From a set of 16 crystals of space group Pa-3, a crystal with a mean nearest-neighbour distance of 2.5082 Å (tolerance 0.0400 Å) is sought. The calculations are carried out with PBEsol in Quantum ESPRESSO, for one candidate at a time. The mean atomic mass of each candidate is already known and is listed below.

```
candidate  mean atomic mass (u)
CdS2                         59
CdO2                         48
NiAs2                        70
PdS2                         57
CuSe2                        74
PdAs2                        85
MnN2O6                       20
FeTe2                       104
BaSb2                       127
CdTe2                       123
SiO2                         20
MoP2                         53
MgTe2                        93
PdF2                         48
CdSe2                        90
CoP2                         40
```

In earlier results for crystals of space group Pa-3, those with a higher mean atomic mass have, for the most part, a larger mean nearest-neighbour distance. The selection of candidates takes this into account.

For the first candidate, BaSb2, the calculation yields 2.9266 Å.

With the value too high, MgTe2 is chosen next for its lower mean atomic mass of 93 u. The calculation returns 2.8262 Å.

Too high, so NiAs2 is tried next, with a lower mean atomic mass of 70 u. Its result is 2.3732 Å.

A linear estimate from the two most recent results places the target near a mean atomic mass of 77 u. The closest remaining candidate is CuSe2 (74 u), which yields 2.4154 Å.

This lies below the target. With its higher mean atomic mass of 85 u, PdAs2 is calculated next and gives 2.4599 Å.

Too low. The search turns to CdSe2, whose mean atomic mass of 90 u is higher, and finds 2.5167 Å.

This crystal therefore meets the target of 2.5082 Å within the tolerance and is the one sought.